Matching a required bulk modulus within a set of crystals of three elements

Our goal is a crystal with a bulk modulus of 151.80 GPa, allowing 7.00 GPa either way. There are 9 crystals of three elements to choose from, and each calculation, done with PET-OMAD-S in UPET, covers one of them. The table below lists the mean nearest-neighbour distance of each candidate, known from earlier calculations.

```
candidate              mean nearest-neighbour distance (Å)
Zn6TeSe5 (R3)                                       2.4555
Na4I3Br (Pm-3m)                                     3.1529
Ta6GaPt (Pm-3)                                      2.6335
Sr3SnO (Pm-3m)                                      2.7563
Cu2AuSn (Cmcm)                                      2.6654
Na4H3I (Pm-3m)                                      2.8177
ZnHgS2 (R3m)                                        2.3735
Sc3InN4 (Cmmm)                                      2.2293
ZrCoBi (half-Heusler)                               2.6577
```

This trend holds for crystals of three elements in earlier results: a larger mean nearest-neighbour distance mostly comes with a lower bulk modulus. It helps us decide which candidate to try.

Starting with Ta6GaPt, we get 198.87 GPa.

Since the result exceeds the target, the next candidate has a larger mean nearest-neighbour distance. This is Na4I3Br (3.1529 Å), which gives 16.85 GPa.

A straight line through the last two results puts the target at a mean nearest-neighbour distance of about 2.7678 Å. Of the remaining candidates, Sr3SnO comes nearest (2.7563 Å), and it gives 47.92 GPa.

Being below the target, the result points to a smaller mean nearest-neighbour distance. For ZrCoBi (mean nearest-neighbour distance 2.6577 Å), the calculation gave 122.67 GPa.

At this point the exercise has a clear outcome. Following the rule, the wanted crystal should have a mean nearest-neighbour distance from 2.6335 Å to 2.6577 Å, but no untried candidate lies in that interval. Of the crystals we did compute, ZrCoBi came nearest, with 122.67 GPa. In all, the search took four runs.